**Setting the volume per atom of ScN (rock salt) by adjusting the biaxial strain in the (001) plane**

The question here is at which biaxial strain in the (001) plane the volume per atom of ScN (rock salt) reaches 11.517 Å³, to within 0.020 Å³. We answer it with PBE calculations in SIESTA. Any answer must be taken from the settings that can actually be run, which are -3, -2, -1 and 0 %.

The first run, at -2 %, gives 11.186 Å³. The current value is too low. It is known that stretching a crystal usually gives it more volume, so -1 % is the sensible next step. The run at -1 % gives 11.348 Å³.

From a straight line through the last two runs, the target should lie near 0.0 %. A run at 0 %, the nearest setting on offer, gives 11.519 Å³. The result lies within the tolerance, which ends the search after three runs.

Summary of runs, earliest first:

```
strain (%)  volume per atom (Å³)
-2                        11.186
-1                        11.348
0                         11.519
```